The question is which of 9 crystals that contain iodine has an effective hole mass of 0.932 mₑ, within 0.030 mₑ. It is answered by calculating the effective hole mass of the candidates one by one, with PBE+D3(BJ) in VASP. The structures were not relaxed in these calculations. They had already been relaxed with PBEsol. The band gap of each candidate is known from earlier calculations and is listed in the following table.

\begin{tabular}{lrr}
\hline
candidate & structure & band gap (eV) \\
\hline
Rb3Ge3I6BrCl2 & Cm & 0.52 \\
Cu2ICl & P3m1 & 0.57 \\
Rb3Ge3I6Br2Cl & Cm & 0.57 \\
K6ICl5 & Cmmm & 4.64 \\
CsRbPb2I6 & P4/mmm & 1.23 \\
RbPb2I5 & I4/mcm & 1.94 \\
Cd2As3I & C2/c & 0.81 \\
NaLiAg6I8 & F-43m & 1.87 \\
Cs2AgBiIBr5 & I4mm & 1.04 \\
\hline
\end{tabular}

From earlier results it is known that, for crystals that contain iodine, the effective hole mass is mostly larger when the band gap is larger. This rule, which is limited to crystals that contain iodine, is followed here. The first candidate is CsRbPb2I6, for which an effective hole mass of 0.118 mₑ is obtained. The result lies below the target. For this reason K6ICl5 is taken next, as its band gap is larger (4.64 eV). A value of 1.496 mₑ is obtained. A smaller band gap should bring the value down, so RbPb2I5 is chosen, with 1.94 eV. Its result is 0.930 mₑ. The target, 0.932 mₑ, is met within the tolerance, so the search ends with this crystal after three runs.